The lattice parameter a of crystals with the Heusler structure: locating a match

The task: find, among 13 crystals with the Heusler structure, a crystal whose lattice parameter a equals 5.87 Å to within 0.03 Å. LDA calculations in GPAW handle one candidate at a time.

We start from the known mean atomic mass of all candidates:

```
candidate,mean atomic mass (u)
MgCo2Si,43
AlFe2Sn,64
FeIr2Sn,140
TiRu2Sn,92
LiAl2Ir,63
TiGaCu2,61
Al2NiRu,53
InAuPd2,131
AlGaNi2,54
ScGaAg2,83
LuZrRu2,117
Al2AuPd,89
Ni2AgSn,86
```

To choose candidates, we use a trend from earlier results: among crystals with the Heusler structure, a higher mean atomic mass mostly comes with a larger lattice parameter a.

LuZrRu2 comes first. Its lattice parameter a is 6.45 Å.

The result exceeds the target. Next comes Al2NiRu, whose mean atomic mass is lower at 53 u, and it yields 5.80 Å.

A straight line through the last two results places the target at a mean atomic mass of about 60 u. Among the remaining candidates, TiGaCu2 comes nearest, with 61 u, and gives 5.88 Å.

That matches the target 5.87 Å within the tolerance, and the search stops at this crystal after three runs.